At what share of Cd replaced by Zn is the longitudinal speed of sound of CdTe (zinc blende) equal to 3.248 km/s, within 0.030 km/s? We settle this with PBEsol calculations in Quantum ESPRESSO 7.5. Only the settings 0, 25, 50, 75 and 100 % can actually be computed here.

We start at 75 % and get 3.630 km/s. The value is too high, and one run alone does not show the direction, so we add a run at 100 %. Result: 3.826 km/s. Drawing a straight line through the last two results, we expect the target at about 26 %. At 25 %, the nearest setting we can use, the result is 3.355 km/s. A straight line through the last two runs reaches the target at about 8 %. The nearest available setting is 0 %, and it gives 3.230 km/s. That is within the tolerance, so the search ends here after four runs.